The target is a band gap of 2.875 eV, with a tolerance of 0.200 eV, and the candidates are 12 crystals of space group R3. Their band gap is calculated one by one with RPBE in Quantum ESPRESSO. The crystal structures were not relaxed with the method used for the properties but, in a preceding step, with PBE.

The table below lists the candidates together with their mean atomic mass, which is already known.

```
candidate   mean atomic mass (u)
Li2NbBiO6                     41
Cu2MoSnTe6                   111
NaLiTa2O6                     49
Sc3GaO6                       30
ScGa2InO6                     40
Al3InO6                       29
MgZnSi2O6                     24
AlIn3O6                       47
Cu2MoSnSe6                    82
KNaTaNbO6                     43
Mn2InBiO6                     53
Cu2MoSnS6                     53
```

Among crystals of space group R3, earlier results show that those with a higher mean atomic mass mostly have a smaller band gap. This trend guided the choice of candidates. The first calculation is made for Cu2MoSnSe6 and gives 0.000 eV. As this is below the target, the next candidate is KNaTaNbO6, whose mean atomic mass of 43 u is lower. Its calculation yields 2.357 eV. The last two results define a straight line that reaches the target at a mean atomic mass of about 34 u. Of the candidates not yet calculated, Sc3GaO6 (30 u) is closest, and its result is 4.315 eV. By a linear estimate from the last two runs, the target lies at a mean atomic mass of about 40 u. The calculation for the nearest remaining candidate, ScGa2InO6 with 40 u, gives 2.766 eV. This value meets the target within the tolerance, so this crystal is the one being looked for.